Screening crystals of four elements for a chosen Young's modulus

Our goal is a crystal with a Young's modulus of 36.27 GPa, allowing 8.00 GPa either way. There are 12 crystals of four elements to choose from, and each calculation, done with SevenNet-0+D3(BJ) in SevenNet, covers one of them.

For each candidate, the volume per atom is known from earlier calculations and is shown in the table.

\begin{tabular}{lrr}
\hline
candidate & structure & volume per atom (Å³) \\
\hline
Al3GaB2P6 & Pm & 17.0 \\
BiSb3Te3Se3 & R3m & 29.3 \\
YSc4GaN6 & Cm & 11.6 \\
AlGa3In2N6 & P31m & 12.6 \\
La2YCu3O6 & C2/m & 17.1 \\
Sc2ZnSiO6 & P2\_1/c & 9.8 \\
Ca2HfSnO6 & C2/m & 12.8 \\
RbK3Na4Te4 & P-43m & 38.8 \\
MgZnSn2O6 & Pm & 12.0 \\
Al4GaInN6 & Pm & 11.4 \\
KLaZr2O6 & P4/mmm & 14.4 \\
Cd4Si3GeN8 & P1 & 12.3 \\
\hline
\end{tabular}

Among crystals of four elements, a larger volume per atom has mostly gone with a lower Young's modulus in earlier results, which tells us where to look.

As a first try we take RbK3Na4Te4. The calculated Young's modulus is 8.78 GPa. This is too low, so a crystal with a smaller volume per atom is chosen next: BiSb3Te3Se3, with a volume per atom of 29.3 Å³. It gives 32.72 GPa. So this crystal is the one we were looking for.